Question: at which pressure does the lattice parameter b of LaSi (Pnma) reach 3.9832 Å, within 0.0040 Å? Calculations with PET-OMat-S in UPET 0.3.1 are used to answer it. Runs are available only at 0, 1, 2, 3 and 4 GPa.

Starting at 0 GPa yields 4.0293 Å.

The value so far is too high. Since pressure usually shortens the lattice parameters, the next run moves to 1 GPa, which gives 4.0072 Å.

Drawing a straight line through the last two results puts the target near 2.1 GPa. At 2 GPa, the nearest setting available, the result is 3.9855 Å.

This lies within tolerance of the target of 3.9832 Å, and the search ends after three runs.